Choosing the strain along the line at right angles to a shortest lattice vector under uniaxial stress for Ga4SeS3 (single layer) to reach a set minimum direct gap

For Ga4SeS3 (single layer), the aim is a minimum direct gap of 2.47 eV within 0.01 eV. The strain along the line at right angles to a shortest lattice vector under uniaxial stress is varied, and each setting is calculated with PBEsol in VASP. We were able to run the calculations at -1.6, -0.8, 0, +0.8 and +1.6 %, and at no other settings.

A first calculation at +1.6 % gives a value of 2.33 eV. Since the value from the first run is too low and that run already used the end of the range, every remaining candidate lies on one side. The next candidate, 0 %, gives 2.47 eV. This is within the tolerance, and the search ends with two runs in total.